A screen of crystals that contain arsenic for a desired band gap

This section seeks, among 13 crystals that contain arsenic, a crystal whose band gap equals 0.21 eV to within 0.05 eV, with each candidate calculated in turn using PBEsol as implemented in Quantum ESPRESSO. The calculations start from crystal structures that had already been relaxed with r2SCAN.

The search can draw on the mean atomic mass, known for every candidate and set out in the table below.

```
candidate        structure  mean atomic mass (u)
PdPtAsI               P3m1                 125.8
Ga5In3As8               Cm                  80.8
Al3Ga5As8               Cm                  64.3
AlGa2SbAs2              Pm                  73.0
AlGa2As2P               Pm                  57.9
ZnGeAsP         I2_12_12_1                  61.0
Al5Ga3As8             P3m1                  59.0
AlInAsP             Pmn2_1                  61.9
Al4In2As3P3             Cm                  54.6
In5As4N                R3m                  88.8
AlGa5In2As8             Cm                  75.3
Al2In4B2Sb3As5        Amm2                  79.7
AlGa2As2N               Pm                  55.0
```

Among crystals that contain arsenic, a higher mean atomic mass has mostly gone together with a smaller band gap in earlier results, which provides a guide for the search.

1. The search begins with Al5Ga3As8, whose band gap comes out as 0.85 eV.
2. The result is too high, so a candidate with a higher mean atomic mass is needed, and Ga5In3As8, at 80.8 u, gives 0.00 eV.
3. The last two results, joined by a straight line, point to a mean atomic mass of about 75.4 u. The search therefore continues with AlGa5In2As8, whose mean atomic mass of 75.3 u is the closest among those left, and obtains 0.19 eV.

This crystal thus meets the target of 0.21 eV, which concludes the search.